Among 10 crystals that contain zirconium, I want one whose density is 8.7 g/cm³, within 0.2 g/cm³. I run PBEsol in VASP 6.6.1, one candidate after another.

Each candidate with its known mean atomic mass:

| candidate | mean atomic mass (u) |
|---|---|
| ZrV9 (P-6m2) | 54.97 |
| ZrSiC2 (Pm) | 35.83 |
| ZrTiMo2Si4 (Pmm2) | 55.42 |
| Zr2SiGeO8 (P2/m) | 34.26 |
| SrZrAl2O6 (R32) | 32.88 |
| Zr2SiGe (Pmn2_1) | 70.79 |
| ZrTiN2 (R-3m) | 41.78 |
| Zr2Ir (I4/mcm) | 124.89 |
| ZrHfO4 (I-4m2) | 55.62 |
| ZrHf2BCN (Pc) | 80.84 |

My choice follows earlier results for crystals that contain zirconium, in which the density is mostly higher where the mean atomic mass is higher.

I start with ZrHf2BCN. Its density comes out at 10.7 g/cm³.

That is above the target. Next is ZrV9, with a lower mean atomic mass of 54.97 u. Result: 6.5 g/cm³.

A linear estimate gives a mean atomic mass of about 68.52 u. Among the remaining candidates, Zr2SiGe is closest with 70.79 u. It gives 6.6 g/cm³.

The search did not find the crystal. I expect its mean atomic mass to be between 70.79 u and 80.84 u, given the results so far and the rule that guided the search. No untried candidate lies in that window. The nearest was ZrHf2BCN, at 10.7 g/cm³.